### A target surface energy among films that contain tantalum

This section searches 13 films that contain tantalum for a surface energy of 0.83 J/m², with a tolerance of 0.10 J/m². The calculations use PBE in VASP and proceed candidate by candidate.

For each candidate, the mean nearest-neighbour distance is already known from previous calculations. The table below shows these values.

\begin{tabular}{lrrr}
\hline
candidate & crystal structure & film & mean nearest-neighbour distance (Å) \\
\hline
Ta2AsP(010) & Imm2 & 3.4 Å & 2.463 \\
TaNO(001) & P2\_1/c & 7.7 Å & 1.953 \\
TiTaSi2(100) & Immm & 8.9 Å & 2.565 \\
TiTa(110) & CsCl type & 9.3 Å & 2.724 \\
TaSiC2(11-20) & P3m1 & 9.7 Å & 1.919 \\
LaTi2TaO8(100) & I-4m2 & 3.5 Å & 1.860 \\
TaRuN(100) & P4/nmm & 6.0 Å & 2.113 \\
HfTa2C3(001) & Immm & 14.4 Å & 2.223 \\
TaVO4(100) & Cmmm & 6.6 Å & 1.890 \\
ZrTaC2(10-10) & R-3m & 4.7 Å & 2.100 \\
TaAlRu2(110) & P4/mmm & 6.6 Å & 2.613 \\
TaIrSi2(100) & Pmn2\_1 & 10.3 Å & 2.479 \\
YTaO4(001) & P2\_1/c & 3.8 Å & 1.952 \\
\hline
\end{tabular}

The choice is guided by a trend seen in earlier results for films that contain tantalum. In these, the surface energy is mostly higher where the mean nearest-neighbour distance is larger. A first calculation for TaNO(001) gives a surface energy of 1.53 J/m². Since the value is too high, the next candidate should have a smaller mean nearest-neighbour distance. For LaTi2TaO8(100) (1.860 Å), the result is 0.56 J/m². A linear estimate gives a mean nearest-neighbour distance of about 1.886 Å for the target. Of the candidates left, TaVO4(100) lies closest, at 1.890 Å. It gives 0.77 J/m². This value is close enough to the target of 0.83 J/m². The search among the crystals ends here.